One candidate at a time, LDA calculations in GPAW 26.7.0 give the formation energy of 12 crystals of space group Cc, until one reaches -1.022 eV/atom within 0.070 eV/atom.

The following table lists the volume per atom for each candidate, taken from earlier calculations.

| candidate | volume per atom (Å³) |
|---|---|
| Al3GaP4 | 20.09 |
| Ga2Te3 | 29.44 |
| Zn3SeS2 | 19.39 |
| SiGeN2O | 12.72 |
| Al3BP4 | 17.62 |
| HfSiN2O | 14.83 |
| ZrSiN2O | 14.97 |
| Nb3AsP2 | 15.77 |
| Ga2S3 | 20.63 |
| Pd4Ge2SnPb | 17.30 |
| TiSiN2O | 13.86 |
| Ga3AlAs4 | 22.33 |

The choice of candidate follows a trend from earlier results for crystals of space group Cc: where the volume per atom is larger, the formation energy is mostly higher as well. The first candidate is Al3BP4, with a formation energy of -0.415 eV/atom. The result lies above the target. Next is TiSiN2O, whose volume per atom of 13.86 Å³ is smaller, and the calculation gives -1.934 eV/atom. The linear estimate from the last two results is a volume per atom of about 16.12 Å³. The closest remaining candidate is Nb3AsP2, with 15.77 Å³. It gives -1.003 eV/atom. With this value inside the tolerance, the crystal is the one sought, and the workflow finishes after three runs.